# Locating the share of Sb replaced by As at which Ga3InSb4 (Amm2) reaches a target lattice parameter a

Calculations with PET-OMat-S in UPET 0.3.1 determine the share of Sb replaced by As at which Ga3InSb4 (Amm2) has a lattice parameter a of 4.484 Å, to within 0.020 Å. The available settings are limited to 0, 25, 50, 75 and 100 %.

The search begins at 50 %, with a result of 4.319 Å. Since the value is too low and a single run gives no direction, the next run is at 100 %. Result: 4.146 Å.

From a straight line through the two latest results, the target is expected near 2 %. At 0 %, the nearest setting available, the result is 4.475 Å. This meets the target of 4.484 Å within tolerance, so no further runs are needed.